This section searches 12 crystals of two elements for one with a phonon-limited resistivity at 300 K of 24.9 μΩ cm, within 0.8 μΩ cm, calculating one candidate at a time with PBEsol in the unnamed code.

From earlier calculations, the Drude plasma energy of every candidate is already known, as listed below.

```
candidate,Drude plasma energy (eV)
TaB2 (I4_1/amd),8.795
AgAu (P3m1),8.441
TiGa3 (I4/mmm),4.666
GaTe (rock salt),7.796
Ta2Mo3 (R-3m),6.569
WC (WC type),3.315
TiAl3 (Pmmm),4.050
Mo2C (Pnnm),6.086
BaMg4 (I4/mmm),5.005
Sc2In (P6_3/mmc),2.876
YCu (CsCl type),5.219
BaAl4 (I4/mmm),3.866
```

Guiding the choice is a trend seen in earlier results for crystals of two elements: a higher Drude plasma energy mostly goes with a lower phonon-limited resistivity at 300 K. The search begins with Mo2C, which gives 18.9 μΩ cm. This is too low, so a crystal with a lower Drude plasma energy comes next: BaMg4, whose Drude plasma energy is 5.005 eV. It gives 25.3 μΩ cm. Since the result falls within the tolerance of the target, this crystal is the answer and the search ends.